The target is a formation energy of -0.384 eV/atom, within 0.090 eV/atom, among 10 crystals that contain scandium. Each candidate is calculated separately with LDA in SIESTA. The table lists the known mean atomic mass of every candidate.

| candidate | structure | mean atomic mass (u) |
|---|---|---|
| Sc3TlC | Pm-3m | 70 |
| YScAl2N4 | Pmm2 | 30 |
| ScNbO4 | Cmmm | 34 |
| NaScS2 | R-3m | 33 |
| ScGa3O6 | Cm | 35 |
| Sc4AlInN6 | Cm | 34 |
| ScGe2SbTe5 | P3m1 | 106 |
| Sc5InN6 | C2/m | 35 |
| ScInAg2 | Heusler | 94 |
| ScGaInN3 | P3m1 | 45 |

Among crystals that contain scandium, a higher mean atomic mass mostly goes with a higher formation energy, according to earlier results. The search uses this. The first result, for ScNbO4, is -3.569 eV/atom. That is too low, so a crystal with a higher mean atomic mass comes next: ScGe2SbTe5, with 106 u. It gives -0.420 eV/atom. The search therefore ends here with the crystal sought.